At which pressure does the volume per atom of InAgMo2O8 (I-4) reach 11.08 Å³, within 0.10 Å³? Calculations with CHGNet 0.3.0 in the chgnet package answer this question. For this search, the permitted settings are 0, 5, 10, 15 and 20 GPa and no others.

The first run, at 0 GPa, gives 13.05 Å³. So far the value is too high. Since pressure lowers the volume per atom, the next setting lies on the side that corrects this, and 10 GPa gives 11.72 Å³. According to a straight line through the last two runs, about 14.8 GPa should meet the target. The run at 15 GPa, the closest setting, gives 11.36 Å³. The last two runs, joined by a straight line, point to about 18.9 GPa. Taking the nearest setting, 20 GPa, gives 11.02 Å³. The target of 11.08 Å³ is met within the tolerance, and no further runs are needed.